### Exercise: choosing among crystals that contain phosphorus by Young's modulus

Which of these 11 crystals that contain phosphorus reaches a Young's modulus of 78.3 GPa, within 6.0 GPa? Candidates are calculated singly with MACE-MPA-0 in MACE.

From earlier calculations, the candidates have the following values of volume per atom.

```
candidate           volume per atom (Å³)
Al3BiAsP (Imm2)                    24.98
FeMoAsP (P3m1)                     13.93
Mn2AsP (Pmn2_1)                    12.93
AlB3P4 (P-43m)                     13.35
Ta2Au2P3Cl3 (Amm2)                 19.63
Al8Sb3As3P2 (P3m1)                 24.85
InB2As2P (P3m1)                    17.21
Al5SbP4 (I-4)                      22.20
Al2Ga4Sb2AsP3 (Cm)                 24.11
InP (rock salt)                    21.10
AlGa5AsP5 (Cm)                     21.22
```

Earlier results for crystals that contain phosphorus show that a larger volume per atom mostly goes with a lower Young's modulus. This guides the choice. We start with Al2Ga4Sb2AsP3: 90.9 GPa. Since the value is too high, Al3BiAsP follows, its volume per atom being larger at 24.98 Å³. It yields 70.0 GPa. Linear estimate from the last two results: a volume per atom of about 24.63 Å³. The closest remaining candidate is Al8Sb3As3P2, at 24.85 Å³. It gives 81.5 GPa. The search ends here: this crystal is the one sought, after three runs.